### Choice of biaxial strain in its plane for a target electron affinity in MoTe2 (single layer)

For MoTe2 (single layer) I look for the biaxial strain in its plane that brings the electron affinity to 3.874 eV within 0.010 eV. The runs are r2SCAN calculations done in GPAW. For this question I am restricted to runs at -1, -0.5, 0, +0.5 and +1 %.

A first calculation at 0 % yields 3.944 eV. That is too high, and one run does not show which way to go, so I make a second run at +1 %. It gives 4.074 eV. A linear estimate from the last two runs puts the target near -0.54 %. I run at -0.5 %, the closest available setting, and get 3.878 eV. The result falls inside the tolerance, and I stop the search at this point.